We ask at which share of Ga replaced by In the lattice parameter b of Al2Ga2AsP3 (Amm2) reaches 8.03 Å, within 0.01 Å. We answer this with PBE calculations in VASP. Calculations are available only at 0, 25, 50, 75 and 100 %.

Our first run uses 0 % and returns 7.87 Å. At the edge of the available range, the first setting gives a value below the target. The search is thus restricted to one side. Setting 25 % is tried next and yields 7.95 Å. A straight line through the last two runs reaches the target near 50 %. The nearest available setting is 50 %. It gives 8.02 Å. This is within the tolerance, so no further run is needed.